## Searching crystals that contain lithium for the desired maximum zone-centre phonon frequency without LO shift

Which of 12 crystals that contain lithium has a maximum zone-centre phonon frequency without LO shift of 639 cm⁻¹, within 10 cm⁻¹? The candidates were calculated one at a time with PET-MAD-S 1.6 in UPET 0.3.1 to answer this. Previous calculations supply the mean nearest-neighbour distance for all candidates, listed in the table that follows.

```
candidate          structure  mean nearest-neighbour distance (Å)
LiMgAuSn               F-43m                                2.863
Li3AgB4C4               P2/m                                1.873
NaLiNb2O4              P-3m1                                2.158
LiTa2InN4              I-4m2                                2.174
LiIn2BiSe2             I-4m2                                2.649
Li2CdGe              Heusler                                2.767
LiSbS2                   R3m                                2.429
Li2CuTeS3I                Cm                                2.404
LiCdAu2Pt4              Pmmm                                2.780
KLiPdBr4                Pmmm                                2.679
LiCdF3      cubic perovskite                                2.348
Li3BiO4               Pmn2_1                                1.962
```

Among crystals that contain lithium, a larger mean nearest-neighbour distance has mostly gone along with a lower maximum zone-centre phonon frequency without LO shift in earlier results, which served as a guide in this search.

The search begins with LiIn2BiSe2, which gives a maximum zone-centre phonon frequency without LO shift of 329 cm⁻¹. Being too low, the result leads to NaLiNb2O4, a candidate with a smaller mean nearest-neighbour distance of 2.158 Å. Its calculation gives 652 cm⁻¹. From a straight line through the last two results, the target should lie at a mean nearest-neighbour distance of about 2.178 Å. Among the remaining crystals, LiTa2InN4, at 2.174 Å, is closest and gives 638 cm⁻¹. This crystal meets the target within the tolerance and ends the search.